Selecting from crystals that contain caesium by band gap

The question here is which of 15 crystals that contain caesium has a band gap of 5.091 eV, within 0.400 eV. The band gap was calculated with HSE06 in VASP, for one candidate at a time. We did not relax the structures again. They had already been relaxed with LDA. The following table gives the known mean atomic mass of each candidate.

| candidate | structure | mean atomic mass (u) |
|---|---|---|
| CsBr2F | P4/mmm | 78 |
| Cs2NaAlF6 | Fm-3m | 43 |
| Cs2NaBiF6 | Fm-3m | 61 |
| Cs2Te | antifluorite | 131 |
| Cs2Pb2Br3Cl3 | Cm | 103 |
| Cs2Ge2Br3Cl3 | Cm | 76 |
| Cs2NaScF6 | Fm-3m | 45 |
| Cs2LiSbI6 | P4/mmm | 116 |
| Cs2YAgF6 | Fm-3m | 58 |
| Cs2LiSbCl6 | P4/mmm | 61 |
| Cs2In2Br3F3 | R3m | 79 |
| Cs4WSeO6 | P3 | 74 |
| Cs2NaFeF6 | Fm-3m | 46 |
| Cs2Rb2WSeO6 | P3 | 66 |
| Cs2Sn2Br3Cl3 | Cm | 85 |

Among crystals that contain caesium, a higher mean atomic mass mostly goes with a smaller band gap, according to earlier results. This guides which candidate to try next. We started with Cs2Ge2Br3Cl3, which gives 0.725 eV. This is below the target, so we turned to Cs2NaScF6, whose mean atomic mass of 45 u is lower. Its result is 9.600 eV. Too high a value calls for a higher mean atomic mass. The next candidate is Cs4WSeO6, at 74 u, and it gives 3.700 eV. A straight line through the last two results puts the target at a mean atomic mass of about 67 u. Of the candidates left, Cs2Rb2WSeO6 comes nearest (66 u), and it gives 3.632 eV. For Cs2Rb2WSeO6, the value moved away from the target instead of toward it. Clearly the mean atomic mass is not the only factor, but the search goes on. Since the result is too low, we moved to a lower mean atomic mass and calculated Cs2YAgF6 (58 u), obtaining 5.275 eV. With this result, the crystal is identified after five runs.